## Screening crystals that contain phosphorus for one particular density

Which of 13 crystals that contain phosphorus has a density of 4.8 g/cm³, within 0.3 g/cm³? The density is calculated with PBE+D3(BJ) in VASP, one candidate at a time.

Each candidate comes with a known mean atomic mass:

```
candidate         mean atomic mass (u)
Sn2AsP (P4/mmm)                   85.8
InB5P2N4 (Amm2)                   23.9
ZrMoPI (Pmm2)                     86.3
AlSb2AsP2 (Cm)                    67.9
LuNbP2I2 (Pm)                     97.3
TaBiPI (P3m1)                    137.0
Al4Ga2Sb3P3 (Pm)                  58.8
WPBr (R3m)                        98.2
WPI (P6_3mc)                     113.9
Al2B4PN5 (Amm2)                   16.5
CaHg2P2 (I4/mmm)                 100.6
Ti2As3P2Cl3 (Cm)                  48.9
SiPBr (Ima2)                      46.3
```

Past calculations on crystals that contain phosphorus point to a trend. A higher mean atomic mass mostly comes with a higher density. This guides the choice of candidates.

1. The first candidate is Al2B4PN5. Its density comes out at 2.2 g/cm³.
2. That is too low, so the next candidate should have a higher mean atomic mass. The choice is Al4Ga2Sb3P3, whose mean atomic mass is 58.8 u. It gives 4.0 g/cm³.
3. A straight line through the last two results puts the target at a mean atomic mass of about 77.6 u. Of the candidates left, Sn2AsP comes nearest, at 85.8 u. It gives 6.4 g/cm³.
4. A linear estimate from the last two results points to a mean atomic mass near 67.8 u. The closest remaining candidate is AlSb2AsP2, with 67.9 u. Its result is 4.2 g/cm³.

The search ends here without a match. Judging by the results so far and the rule that guided the search, the wanted crystal should have a mean atomic mass between 67.9 u and 85.8 u. None of the untried candidates falls in that range. The closest result came from AlSb2AsP2, with 4.2 g/cm³.